Suppose we want the pressure of Mg2Sn (Fm-3m) to be -0.7 GPa, give or take 0.1 GPa. What uniaxial strain along z is needed? Calculations with LDA, using the unnamed plane-wave code, will tell us. You cannot pick any setting you like, though. A run can be carried out at -3, -2.5, -2, -1.5, -1, -0.5, +0.5, +1, +1.5, +2, +2.5 and +3 % only.

Starting at -2 %, we obtain 1.0 GPa.
At the moment the value is too high. It helps to recall that stretching a crystal lowers the pressure in it. Following this, we choose -1 %, and the result is 0.5 GPa.
Using a linear estimate based on the last two runs, the target should lie at about +1.40 %. We try +1.5 %, the nearest available setting, which gives -0.7 GPa.
This is within the tolerance, so the search ends here.